The search described here concerns the pressure at which the lattice parameter c of Pd3Pt2Ge2Sn3 (P3m1) attains 13.696 Å, allowing a deviation of 0.020 Å. It relies on calculations with PBEsol, run in GPAW. Calculations can be performed only at the following settings: 0, 2, 4 and 6 GPa.

The first run, at 0 GPa, gives 14.003 Å. It is known that pressure usually shortens the lattice parameters. As the value at this stage is too high, the search proceeds to 4 GPa, which gives 13.781 Å. Drawing a straight line through the two most recent runs gives an estimate of about 5.5 GPa. Of the available settings, 6 GPa lies nearest, and the run there gives 13.682 Å. The value falls within the accepted tolerance, which brings the search to an end after three runs.